I go through 13 crystals of space group Cm that contain oxygen one by one, calculating the shear modulus with MACE-MPA-0 in MACE, until one is within 2 GPa of 10 GPa. The volume per atom of every candidate is known from earlier calculations. I list them here.

| candidate | volume per atom (Å³) |
|---|---|
| Mg2ZnCd5O8 | 15.06 |
| Mg3Al2SnO8 | 11.05 |
| Al4B2O | 14.69 |
| Y2HfSiO7 | 14.92 |
| Ba3SrI4O2 | 36.20 |
| CaZnCd2O4 | 15.94 |
| Y2ZrSiO7 | 15.07 |
| MgCdO2 | 14.43 |
| Y2TiSiO7 | 14.32 |
| MgCo5O6 | 12.36 |
| Zn5CoO6 | 12.38 |
| LuY3Si6N8O6 | 11.88 |
| Si2Ge2SN4O | 13.57 |

In earlier results for crystals of space group Cm that contain oxygen, volumes per atom and shear moduli mostly move in opposite directions, a larger volume per atom with a lower shear modulus. That guides which candidate I try.

For Mg3Al2SnO8, the first candidate, the shear modulus is 71 GPa. Too high, so next a crystal with a larger volume per atom: Ba3SrI4O2, at 36.20 Å³. It gives 9 GPa. That is the one. I stop here.